Finding the share of Mg replaced by Zn that sets the volume per atom of Mg3As2P4 (P-43m)

We look for the share of Mg replaced by Zn at which Mg3As2P4 (P-43m) has a volume per atom of 21.7 Å³, within 0.1 Å³. The runs use r2SCAN in VASP 6.6.1. The available settings are 0, 33.3, 66.7 and 100 %. No other settings can be run.

The first run, at 66.7 %, gives 21.0 Å³. The result is below the target. A single run cannot tell the direction, so the next one is at 100 %. It gives 20.3 Å³. A linear estimate from the last two runs points to about 33 %. We run the nearest setting, 33.3 %, and get 21.7 Å³. That matches 21.7 Å³ within the tolerance, and the search is done.